### Progress on finding the pressure that gives LaYTi2O6 (P4/mmm) the wanted density

At what pressure does the density of LaYTi2O6 (P4/mmm) come to 6.238 g/cm³, within 0.010 g/cm³? To answer this, we ran calculations with PBEsol in VASP at a sequence of settings. The calculations could only be carried out at 0, 3, 6 and 9 GPa, so the answer has to be read from these settings.

Our starting point was 0 GPa, where the calculation gave 5.991 g/cm³. Since pressure raises the density, and the value found so far was too low, the search shifted to 6 GPa, where the result was 6.160 g/cm³. From a linear estimate based on the last two runs we expected the target at about 8.8 GPa, so we ran at 9 GPa, the closest setting available, and obtained 6.239 g/cm³. The result matches the target of 6.238 g/cm³ within the tolerance, and with three runs made the search was finished.